At which share of B replaced by Al does the lattice parameter c of BN (P-6m2) reach 6.00 Å, within 0.02 Å? We answer this with rVV10 calculations in the unnamed plane-wave code. You can only run the calculation at the following settings: 33.3, 50, 83.3 and 100 %.

The first run, at 33.3 %, gives 6.50 Å. Our first run sat at the end of the range of settings, and its value came out too high. Only settings on one side remain, so we try 83.3 % next, which gives 6.06 Å. The result moved the right way without reaching the target. A run further on, at 100 %, gives 6.00 Å. That is close enough to the target of 6.00 Å, and we stop after three runs.